The candidates are 12 crystals of four elements. The goal is a density of 2.477 g/cm³, within 0.100 g/cm³. Each candidate is calculated separately with PBE in VASP. The following table lists the mean atomic mass of the candidates, which is already known.

```
candidate	structure	mean atomic mass (u)
BaFeSnTe4	I-4	117.5
Al3Ga4As4N3	R3m	50.1
V2NiPtSi4	Pm	58.5
ZrPbAsN	P3m1	96.8
NaZr2CoF11	C2/m	31.6
Ti2MnNiO6	R3	30.5
Mn2Fe2Ni7Pt5	I-42m	100.5
CdSnSbP	R3m	96.0
KNaPdH4	I-4m2	24.6
LiMg6InO8	P4/mmm	24.7
GaInSbN	Cm	80.1
BeCdTeSe	Pmm2	82.0
```

Earlier results for crystals of four elements show that those with a higher mean atomic mass mostly have a higher density. This guides the choice of candidates. Candidate one is Al3Ga4As4N3. It yields 4.630 g/cm³. The result lies above the target. The search moves to a lower mean atomic mass. The next candidate is KNaPdH4, with 24.6 u. It yields 2.471 g/cm³. The sought crystal has been found. No further candidates are checked.